There are 11 crystals that contain hydrogen to choose from, and the aim is a width of the top valence band of 1.19 eV, within 0.04 eV. Each candidate's width of the top valence band is computed separately at the PBEsol level in the unnamed code.

The candidates, together with their mean atomic mass, already known, are set out below.

| candidate | structure | mean atomic mass (u) |
|---|---|---|
| Mg2RuH6 | Fm-3m | 17.3 |
| Mg2FeH6 | Fm-3m | 12.3 |
| Cs2NaInH6 | Fm-3m | 41.0 |
| CsBH4 | F-43m | 24.6 |
| InHO2 | Pmn2_1 | 37.0 |
| KH | NiAs type | 20.1 |
| NaOH | P2_1/m | 13.3 |
| MgH2 | Pbcn | 8.8 |
| AlHO2 | Pnnm | 15.0 |
| RbOH | P2_1/m | 34.2 |
| InHO2 | Pnnm | 37.0 |

Earlier results for crystals that contain hydrogen show that those with a higher mean atomic mass mostly have a smaller width of the top valence band, and this guides the choice of candidate.

The first candidate is Cs2NaInH6, whose width of the top valence band comes out at 0.57 eV. This is too low, so a crystal with a lower mean atomic mass is taken next: CsBH4, whose mean atomic mass is 24.6 u. It gives 0.34 eV. With CsBH4, the value has moved in the wrong direction, so factors other than the mean atomic mass must play a part. The search goes on. To raise the result, a candidate with a lower mean atomic mass is needed, and MgH2 (8.8 u) is calculated next, giving 2.49 eV. Of the candidates not yet calculated, Mg2RuH6, with a mean atomic mass of 17.3 u, lies nearest to the linear estimate of 18.4 u. It gives 0.95 eV. A straight line through the last two results puts the target at a mean atomic mass of about 16.0 u. Of the remaining candidates, AlHO2 comes nearest (15.0 u), and it gives 1.18 eV. As the value lies within the tolerance of the target, this crystal is the one sought, found after five runs.